# Search for the biaxial strain in the (001) plane at which TiSiO4 (Pnc2) reaches a target effective electron mass

It is to be determined at which biaxial strain in the (001) plane the effective electron mass of TiSiO4 (Pnc2) reaches 2.05 mₑ, within 0.02 mₑ. This is answered by calculations with PBE in VASP 6.6.1. Runs are possible at the following settings only: -3, -2, -1 and 0 %.

At 0 %, a value of 2.31 mₑ is obtained in the first run. With the first run made at a limit of the range and its value too high, settings on only one side are left for consideration. -2 % is selected next. The result is 2.04 mₑ. This is within the tolerance around the target of 2.05 mₑ, and the search is ended after two runs.